Using PET-OMat-S in UPET, we look for the biaxial strain in the (100) plane at which Fe2PbAs2H2O10 (C2/m) reaches a mean nearest-neighbour distance of 1.6234 Å, allowing 0.0010 Å either way. Runs can only be done at the following settings: -3, -2, -1 and 0 %.

At 0 %, the first calculation gives 1.6340 Å.

The value so far is too high. Since stretching a crystal usually moves its atoms apart, the next setting to try is -1 %, and it gives 1.6305 Å.

From a straight line through the last two points, the target should be at roughly -3.0 %. At -3 %, the nearest setting, we get 1.6140 Å.

A straight line through the last two runs reaches the target at about -1.9 %. The nearest available setting is -2 %, which gives 1.6228 Å.

This is close enough to the target of 1.6234 Å, which ends the search after four runs.